Which of 8 crystals of space group P-4m2 that contain arsenic has a maximum zone-centre phonon frequency without LO shift of 196 cm⁻¹, within 10 cm⁻¹? The maximum zone-centre phonon frequency without LO shift was calculated for one candidate at a time with PET-OMAD-S in UPET 0.3.1.

The table below gives, for each candidate, the volume per atom obtained in earlier calculations.

| candidate | volume per atom (Å³) |
|---|---|
| Al3InSb2As2 | 27.252 |
| YInAs2N4 | 12.874 |
| GaInAs2 | 25.426 |
| In4Sb3As | 32.935 |
| GaAl3As4 | 22.866 |
| AlGa2AsN4 | 12.063 |
| Ca6As2Br3Cl3 | 27.493 |
| AlBAs2 | 18.045 |

Among crystals of space group P-4m2 that contain arsenic, a larger volume per atom has in earlier results mostly gone together with a lower maximum zone-centre phonon frequency without LO shift, and the search makes use of this.

The value obtained for Al3InSb2As2, the starting candidate, is 341 cm⁻¹. The value lies above the target. In4Sb3As, whose volume per atom is larger at 32.935 Å³, is therefore calculated next and gives 194 cm⁻¹. This crystal meets the target within the tolerance and is the one sought.